**Matching a desired minimum direct gap within crystals that contain germanium**

A minimum direct gap of 3.45 eV, within 0.10 eV, was sought among 10 crystals that contain germanium by calculating one candidate at a time with LDA in GPAW. Before the present calculations, all structures had been relaxed using r2SCAN. Known values of mean atomic mass for the candidates are given in the table.

<table>
<tr><th>candidate</th><th>mean atomic mass (u)</th></tr>
<tr><td>HfGeO4 (Cmmm)</td><td>52.52</td></tr>
<tr><td>Ge2Bi2S5 (Cm)</td><td>80.39</td></tr>
<tr><td>Ge3SnO8 (C2/m)</td><td>38.72</td></tr>
<tr><td>Li2GeS3 (Cmc2_1)</td><td>30.45</td></tr>
<tr><td>Si7Ge (P-4m2)</td><td>33.65</td></tr>
<tr><td>SiGe7 (P-4m2)</td><td>67.06</td></tr>
<tr><td>Si7Ge (Pm)</td><td>33.65</td></tr>
<tr><td>WSi2GeO8 (P3m1)</td><td>36.72</td></tr>
<tr><td>ZrSi2GeO8 (P3m1)</td><td>29.00</td></tr>
<tr><td>SiGe (zinc blende)</td><td>50.36</td></tr>
</table>

Among crystals that contain germanium, a higher mean atomic mass has been found in earlier results to go mostly with a smaller minimum direct gap, and the choice of candidates was guided accordingly. The first candidate is SiGe7, whose minimum direct gap was calculated as 0.19 eV. Too low a result led to the choice of a crystal with a lower mean atomic mass, namely ZrSi2GeO8 (29.00 u), which yielded 4.16 eV. By a linear estimate from the two latest results, the target corresponds to a mean atomic mass of about 35.81 u. The closest remaining candidate, WSi2GeO8 at 36.72 u, yielded 2.51 eV. This result is too low, so a candidate with a lower mean atomic mass was taken next: Li2GeS3, with a mean atomic mass of 30.45 u. It gave 2.55 eV. The search was concluded without a match. On the basis of the results obtained and the rule by which the search was guided, the sought crystal would be expected to have a mean atomic mass between 29.00 u and 30.45 u, but none of the remaining untried candidates falls in that range. The closest value found was that of ZrSi2GeO8, at 4.16 eV.